The task is to bring the mean nearest-neighbour distance of ZnInAg6 (P4/mmm) to 2.884 Å, within 0.001 Å, by changing the strain along [100] under uniaxial stress. Each run is a PBE calculation in VASP. We can only run the calculation at -2.4, -1.6, -0.8 and 0 %. No other settings are available.

The first run, at 0 %, gives 2.896 Å. The last run gives a value that is too high. The next setting follows from the fact that stretching a crystal usually moves its atoms apart. It is -0.8 %, and it gives 2.889 Å. The linear estimate from the last two runs is about -1.37 %. The closest setting we can use is -1.6 %. There the result is 2.884 Å. The value matches 2.884 Å within the tolerance, and no further run is needed.